# Locating the share of Ni replaced by Co at which Ni4Si3Ge (Pm) reaches a target lattice parameter c

Ni4Si3Ge (Pm): the share of Ni replaced by Co is sought at which the lattice parameter c equals 5.8690 Å within 0.0100 Å. Runs use PET-OMat-S in UPET. Runs are available only at 0, 25, 50, 75 and 100 %.

The first run, at 25 %, gives 5.8117 Å. Since the value is too low and a single run gives no direction, the next run is at 75 %. Result: 5.9424 Å. From a straight line through the two latest results, the target is expected near 47 %. At 50 %, the nearest setting available, the result is 5.8709 Å. The target was 5.8690 Å. This result is within tolerance, and the search stops here.